Selection of a crystal by maximum atomic spin moment from crystals of space group R-3

One candidate at a time, PBE calculations in Quantum ESPRESSO 7.5 give the maximum atomic spin moment of 10 crystals of space group R-3, until one reaches 2.44 μB within 0.10 μB.

Earlier calculations provide the mean nearest-neighbour distances below for the candidates.

```
candidate  mean nearest-neighbour distance (Å)
Ba2LaIrO6                               2.1932
NbCu2BiO6                               1.9526
VMnO3                                   1.9171
InFeO3                                  2.0010
MnNiO3                                  1.9358
LiFePO4                                 1.6694
V2Te3                                   2.7559
Ca2LaRuO6                               2.0982
FeCu5Sn6                                2.5991
Co2Te3                                  2.5835
```

For crystals of space group R-3, earlier results show that a larger mean nearest-neighbour distance mostly goes with a smaller maximum atomic spin moment, and the choice of candidates follows this. The maximum atomic spin moment of VMnO3, the first candidate, comes out as 3.70 μB. Too high, so we move to a larger mean nearest-neighbour distance: Ba2LaIrO6, with 2.1932 Å, gives 0.87 μB. A straight line through the last two results puts the target at a mean nearest-neighbour distance of about 2.0400 Å. Of those left, InFeO3 comes nearest (2.0010 Å) and gives 3.68 μB. By a straight line through the two latest results, the target lies near a mean nearest-neighbour distance of 2.0858 Å. Ca2LaRuO6, at 2.0982 Å, is nearest and gives 1.56 μB. Search outcome: none found. The rule guiding the search, together with the values obtained so far, points to a mean nearest-neighbour distance from 2.0010 Å to 2.0982 Å. None of the remaining candidates lies in this interval. The nearest value, 1.56 μB, was obtained for Ca2LaRuO6.